**Matching a specified band gap among crystals of space group P-43m**

Among 15 crystals of space group P-43m, a crystal with a band gap of 2.422 eV (tolerance 0.090 eV) is sought. Each candidate is calculated separately with PBEsol in ABINIT.

The volume per atom of each candidate, known from earlier calculations, is listed below.

```
candidate,volume per atom (Å³)
Hf4CoIr3Sb4,19.905
TaNb3Ru4Sb4,19.166
Mg4Ag3AuSb4,22.578
Al4Sb3As,27.522
Be4TeSe3,18.136
Ga4SbP3,22.076
Si7C,17.163
ScGa3N4,12.076
Mg4Cu4SnSb3,19.425
CaZn3O4,12.861
Ti3SiGe4,23.662
In3BP4,21.196
ScB3N4,7.727
YScGaAu,20.515
Cu3SbTe4,23.897
```

The choice is guided by earlier results for crystals of space group P-43m: in these, the band gap is mostly smaller where the volume per atom is larger.

Candidate 1: ScB3N4. Calculated band gap: 2.820 eV. The value is too high. ScGa3N4, with its larger volume per atom of 12.076 Å³, is calculated next and yields 2.369 eV. The value lies within the tolerance around the target of 2.422 eV, so this crystal is the one sought.